Calculations with PET-OMat-S in UPET 0.3.1 are made for one candidate at a time, to find which of 10 crystals of space group R-3 has a mean nearest-neighbour distance of 1.65 Å within 0.04 Å. Values of the mean atomic mass are known for all candidates and are summarised below.

| candidate | mean atomic mass (u) |
|---|---|
| NdMo6S8 | 65.1 |
| FeNiC2O6 | 23.5 |
| NdMo6Te8 | 116.0 |
| GaFeO3 | 34.7 |
| TiFeBi2O6 | 61.8 |
| Zr3CN | 59.9 |
| Ba2TaBiS6 | 85.7 |
| PdPt3Se8 | 110.3 |
| NdMo6Se8 | 90.1 |
| HfFeO3 | 56.5 |

Among crystals of space group R-3, a larger mean nearest-neighbour distance is mostly seen where the mean atomic mass is higher, according to earlier results. This guides the selection.

1. The search starts with TiFeBi2O6, giving 2.09 Å.
2. The value lies above the target. The next candidate, GaFeO3, has a lower mean atomic mass (34.7 u) and yields 1.96 Å.
3. Since the target has been exceeded, FeNiC2O6 is chosen for its lower mean atomic mass of 23.5 u, and it gives 1.47 Å.

The search ends without a match. The mean atomic mass of the wanted crystal is placed between 23.5 u and 34.7 u by the results so far and by the rule that guided the search. None of the candidates not yet tried lies in that range. Closest was FeNiC2O6, at 1.47 Å.